**Finding the pressure at which Al3GaO6 (R3) reaches a target lattice parameter a**

The aim is the pressure at which Al3GaO6 (R3) has a lattice parameter a of 4.72 Å, to within 0.01 Å. Calculations use LDA in CP2K 2026.2. The choice is limited to 0, 4, 8 and 12 GPa, since calculations are possible at these settings and at no others.

The search begins at 0 GPa, with a result of 4.79 Å. It is known that pressure usually shortens the lattice parameters. Because the current value is too high, the next run used 8 GPa and obtained 4.75 Å. The last two runs, joined by a straight line, point to about 14.0 GPa. At 12 GPa, the nearest available setting, the result is 4.72 Å. At 12 GPa, the value of 4.72 Å meets the target of 4.72 Å, after three runs in all.